This search asks which of 11 crystals of two elements has a density of 2.2 g/cm³ to within 0.3 g/cm³. Candidates are calculated one by one with PBE+D3(BJ), using VASP. For guidance, the table below gives the known mean atomic mass of each candidate.

| candidate | structure | mean atomic mass (u) |
|---|---|---|
| HgTe | P3_221 | 164.09 |
| SnO2 | Pa-3 | 50.24 |
| CuSi12 | P-62m | 30.81 |
| BiO | R3m | 112.49 |
| MgO | P6_3/mmc | 20.15 |
| InSb | I-4m2 | 118.29 |
| ZnGe3 | Cu3Au type | 70.82 |
| MnS | rock salt | 43.50 |
| InSb | P4/nmm | 118.29 |
| BC | P6_3/mmc | 11.41 |
| TlPt | P6/mmm | 199.73 |

Among crystals of two elements, a higher mean atomic mass has in earlier results mostly gone with a higher density, and we use this to pick the next candidate.

Our first choice is BiO, with a result of 8.8 g/cm³. Too high, so we pick a lower mean atomic mass. For MgO, with 20.15 u, we get 3.0 g/cm³. This is too high, so we go to a crystal with a lower mean atomic mass: BC, whose mean atomic mass is 11.41 u. It gives 2.4 g/cm³. The search ends here, since this crystal is the one sought.